Finding the strain along [110] under uniaxial stress that gives GaIn3P4 (P-43m) the wanted minimum direct gap

At which strain along [110] under uniaxial stress does the minimum direct gap of GaIn3P4 (P-43m) reach 2.24 eV, within 0.01 eV? We answer this with PBE0@PBE calculations in GPAW. The crystal structures used here are relaxed beforehand with PBEsol. Only -3.6, -2.4, -1.2 and 0 % are available as settings for the runs.

At 0 %, the first calculation yields 2.31 eV.

Our first run sits at an extreme setting, and its value comes out too high. Only settings on one side remain, so we try −2.4 % next, which gives 2.23 eV.

That is within the tolerance, so no further runs are needed.